### Looking for the biaxial strain in the (001) plane that gives LiInTeSe (I2_12_12_1) the wanted mean nearest-neighbour distance

Looking for the biaxial strain in the (001) plane that puts the mean nearest-neighbour distance of LiInTeSe (I2_12_12_1) at 2.6613 Å to within 0.0010 Å, using AM05 calculations in SIESTA. The available settings are limited to -0.75, 0, +0.75 and +1.5 %, and the answer must be sought among these.

We started at 0 % and got 2.6440 Å. The value so far is too low. Since stretching a crystal usually moves its atoms apart, the next run uses +1.5 %, which gives 2.6617 Å. This falls within the tolerance of the target, and the search ends after two runs. If we interpolate between the runs, the exact value of 2.6613 Å falls at about +1.466 %.